At what strain along [100] under uniaxial stress does the mean nearest-neighbour distance of CoIrSi2 (P2_1) come to 2.3444 Å, within 0.0010 Å? I answered this with PBEsol calculations in VASP. The calculations were limited to the settings -2, -1, 0, +1 and +2 %. Any answer therefore refers to one of these values rather than to a point in between.

Starting at 0 % gives a value of 2.3558 Å.

It is known that stretching a crystal usually moves its atoms apart. As the result up to this point was too high, this pointed towards -1 %, which gave 2.3502 Å.

A linear estimate from the last two runs puts the target at roughly -2.0 %, so the next run was at -2 %, the closest setting available. It gives 2.3442 Å.

This lies close enough to the target of 2.3444 Å, and the search was therefore stopped after three runs.